Memo: strain along [100] under uniaxial stress needed to reach a target uniaxial stress for NbAlO4 (C2/m)

To find the strain along [100] under uniaxial stress that brings the uniaxial stress of NbAlO4 (C2/m) to -2.4 GPa (within 0.5 GPa), a series of PBEsol calculations was run in VASP 6.6.1. Runs are available only at -2.4, -1.2, +1.2 and +2.4 %.

A first calculation at +2.4 % returns 5.1 GPa. Current result: too high. It is known that more stretching needs more tensile stress. That points to -1.2 %, which gives -2.7 GPa. That is within tolerance of the target, so the search stops here.